# Screening crystals of space group P-6m2 by mean nearest-neighbour distance

This search covers 11 crystals of space group P-6m2. The target is a mean nearest-neighbour distance of 2.8097 Å, within 0.0300 Å. We run PET-OMAD-S in UPET for one candidate at a time. The table below lists the known mean atomic mass of each candidate.

\begin{tabular}{lr}
\hline
candidate & mean atomic mass (u) \\
\hline
Zr5TiN6 & 49 \\
Ta2NbCN2 & 82 \\
TaNb5C6 & 60 \\
Ag3Sn & 111 \\
BaPdAs & 106 \\
NiRu2Mo & 89 \\
HfTiWC & 106 \\
Al3Ir & 68 \\
MgMoN2 & 37 \\
ZrTaCu2 & 100 \\
Ga2CuSiN4 & 36 \\
\hline
\end{tabular}

Among crystals of space group P-6m2, the mean nearest-neighbour distance is mostly larger where the mean atomic mass is higher. This is known from earlier results. We choose candidates with it in mind.

The search begins with TaNb5C6, which gives 2.2530 Å. This falls short. We try BaPdAs, with a higher mean atomic mass of 106 u. It gives 2.8089 Å. This value is close enough to 2.8097 Å. We have found our crystal.